We search 10 crystals of space group I2_12_12_1 for a minimum direct gap of 1.4 eV, with a tolerance of 0.1 eV. Candidates are calculated one by one using PBEsol in VASP.

Known values of the mean nearest-neighbour distance from earlier calculations are given for all candidates in the table below.

```
candidate	mean nearest-neighbour distance (Å)
GeSeS	2.2820
LaHfNO2	2.1603
LaZrNO2	2.1764
Cd2SeS	2.5539
HfSiGeN4	1.8087
MgSnAsP	2.5520
LaTiNO2	2.0662
PNO	1.5800
CdSiAsP	2.3624
SnSeS	2.4609
```

Within crystals of space group I2_12_12_1, earlier results show that the minimum direct gap is mostly smaller when the mean nearest-neighbour distance is larger. Candidates are chosen with this in mind.

Starting with MgSnAsP, we get 0.9 eV.

We need a higher value and therefore a smaller mean nearest-neighbour distance. The next candidate, SnSeS (2.4609 Å), yields 1.4 eV.

The search ends with this crystal, which meets the target after two runs.